### Finding the pressure that gives YB2 (P6/mmm) a target lattice parameter c

Goal: the pressure at which YB2 (P6/mmm) has a lattice parameter c of 3.82 Å, within 0.01 Å. Calculations with r2SCAN in the unnamed plane-wave code. Runs are possible only at 0, 3, 6 and 12 GPa.

The first setting, 0 GPa, gives 3.86 Å.

The value is too high. Since pressure usually shortens the lattice parameters, the next setting is 6 GPa, which gives 3.82 Å.

This is within tolerance, and the search ends after two runs.